The question here is what shear strain between [100] and [001] brings the mean nearest-neighbour distance of TiCu (P4/nmm) to 2.5361 Å, within 0.0020 Å. Runs with PBEsol in the unnamed code are used to find it. The data set contains runs for 0, +1.5, +3 and +4.5 %, and for no other settings.

A first run is made at 0 %. It gives 2.5645 Å. The search started at one end of the available settings. That first value is too high, so the remaining candidates all lie on one side, and +3 % comes next. Its result is 2.5363 Å. The result is within the tolerance, so the search stops here.